The search covers 9 crystals that contain nitrogen, looking for a minimum direct gap of 0.5 eV with a tolerance of 0.1 eV. Each candidate is calculated separately with rSCAN in VASP. Before these calculations, the geometries were relaxed with PBEsol.

The mean atomic mass of each candidate is already known and listed below.

```json
[
  {"candidate": "Sn3N4", "structure": "P6_3/m", "mean atomic mass (u)": 58.88},
  {"candidate": "YSc2In3N6", "structure": "C2", "mean atomic mass (u)": 50.61},
  {"candidate": "NbNO", "structure": "P2_1/c", "mean atomic mass (u)": 40.97},
  {"candidate": "YSc2Ga2N5", "structure": "R3m", "mean atomic mass (u)": 38.83},
  {"candidate": "Si3N4", "structure": "Fd-3m", "mean atomic mass (u)": 20.04},
  {"candidate": "YSc2InN4", "structure": "I-4m2", "mean atomic mass (u)": 43.71},
  {"candidate": "TiSiN2O", "structure": "Cc", "mean atomic mass (u)": 23.99},
  {"candidate": "Al3Ga3InN7", "structure": "Cm", "mean atomic mass (u)": 35.93},
  {"candidate": "Sc4AlN5", "structure": "R-3m", "mean atomic mass (u)": 27.68}
]
```

Within crystals that contain nitrogen, those with a higher mean atomic mass have mostly shown a smaller minimum direct gap in earlier results, and the selection follows this rule.

YSc2In3N6 comes first and gives 2.2 eV. A value that is too high calls for a higher mean atomic mass, so Sn3N4, whose mean atomic mass is 58.88 u, is calculated next, giving 0.5 eV. With this result the crystal sought is found, and no further candidates are examined.